**The strain along [100] under uniaxial stress at which TaNO (C2/m) reaches the wanted band gap**

The band gap of TaNO (C2/m) should come to 2.170 eV, within 0.010 eV. I searched for the strain along [100] under uniaxial stress that does this, using PBEsol in VASP. Keep in mind that the settings are limited to -1.6, -0.8, 0, +0.8 and +1.6 %.

The first run, at 0 %, gave 2.189 eV. The value was too high. With one point I didn't know the direction, so I tried -0.8 %. That gave 2.140 eV. The search ends without a match. The target of 2.170 eV lies between the results for -0.8 % and 0 %, which are neighbouring settings. Both miss the tolerance. 0 % comes closest, with 2.189 eV. A line between the two points gives about -0.31 %.